The density of GaAlN2 (P3m1) should come to 6.02 g/cm³, within 0.09 g/cm³. I searched for the share of Al replaced by In that does this, using WC in SIESTA. We can only run it at 0, 33.3, 66.7 and 100 %.

First I tried 33.3 %. The result was 5.43 g/cm³. That was below the target, and one run can't show the direction. A second run at 100 % gave 6.46 g/cm³. From the last two runs, a linear estimate gives roughly 72 %. So I ran 66.7 %, the nearest setting. That gave 6.01 g/cm³. This lies within the tolerance of the target. The search took three runs.